Looking for the right formation energy among crystals that contain copper

Among 10 crystals that contain copper, we calculate the formation energy of one candidate at a time with PBE in SIESTA, looking for one within 0.040 eV/atom of -0.382 eV/atom.

What we already know is the mean atomic mass of each crystal:

| candidate | structure | mean atomic mass (u) |
|---|---|---|
| CuRu | P4/mmm | 82.3 |
| Cu5AuSn6 | C2/m | 102.2 |
| MgCu2SiS4 | P-3m1 | 38.5 |
| Cu3Ag3Sn2 | Pm | 94.0 |
| CuPO2 | P4mm | 31.6 |
| Al2Cd4CuIr | R3m | 94.9 |
| CuAgAsS3 | Cc | 57.1 |
| CdCuSnO3 | Pmm2 | 57.1 |
| KCu4S3 | P4/mmm | 48.7 |
| GaCuC2O6 | R-3 | 25.3 |

Among crystals that contain copper, a higher mean atomic mass has mostly gone together with a higher formation energy in earlier results. That helps decide which candidate to try.

Our first calculation, for CuRu, gives 0.407 eV/atom. That is too high, so the next pick has a lower mean atomic mass: MgCu2SiS4, at 38.5 u. It gives -0.354 eV/atom. This crystal fits the target of -0.382 eV/atom, and the search ends here.